Tuning the density of Sb2Te2Se (R-3m) through the strain along [0001] under uniaxial stress

The density of Sb2Te2Se (R-3m) depends on the strain along [0001] under uniaxial stress. We look for the strain along [0001] under uniaxial stress that gives 6.427 g/cm³, within 0.007 g/cm³. For this we run PBE+D3(BJ) calculations in VASP. Only a fixed set of settings is available. These are 0, +1.2, +2.4 and +3.6 %.

A first run at 0 % gives 6.465 g/cm³.

The last result was too high. The next step follows from the fact that stretching a crystal usually lowers its density. We therefore try +1.2 %. The run gives 6.429 g/cm³.

This value is close enough to the target. No further runs are needed.